Looking through films with (11-20) faces for a crystal with a given ionisation energy

We search 15 films with (11-20) faces for one with an ionisation energy of 5.43 eV to within 0.10 eV, running LAK calculations in VASP 6.6.1 one candidate at a time. The crystal structures were relaxed beforehand with PBE.

From earlier calculations we already know the band gap of each candidate:

```
candidate          crystal structure             film  band gap (eV)
SnPb2Se2S(11-20)                P3m1            8.6 Å           1.31
LaBiS3(11-20)                   P3m1            6.9 Å           2.36
Al2AsP(11-20)                   P3m1            5.9 Å           1.53
Ga2SbAs(11-20)                  P3m1           10.6 Å           1.08
Al4InAs2P3(11-20)                R3m            4.0 Å           2.56
Mg4CdSe5(11-20)                  R3m            4.3 Å           3.29
GaInSbAs(11-20)                  R3m            8.8 Å           1.17
GaInSb2(11-20)                  P3m1            4.5 Å           1.50
Al2SbAs(11-20)                   R3m            6.3 Å           0.42
AlInAs2(11-20)                   R3m            8.4 Å           1.71
SiGe2Sn(11-20)                   R3m  4.2 Å, H-capped           2.29
Na3BrCl2(11-20)                P-6m2            8.0 Å           4.89
BiSb(11-20)                      R3m           11.2 Å           0.29
MgCdS2(11-20)                   P3m1            8.2 Å           3.14
RbAsF6(11-20)                    R-3           11.7 Å           5.88
```

Among films with (11-20) faces, a larger band gap has mostly gone with a higher ionisation energy in earlier results, which helps us decide what to try. Our first calculation is for SiGe2Sn(11-20), and it gives an ionisation energy of 5.20 eV. That is too low, so the next candidate should have a larger band gap: Al4InAs2P3(11-20), with 2.56 eV. It gives 6.09 eV. Since the result is above the target, we pick a crystal with a smaller band gap, namely LaBiS3(11-20) (2.36 eV). It gives 5.37 eV. That lies close enough to 5.43 eV, so this is the crystal the search was meant to find.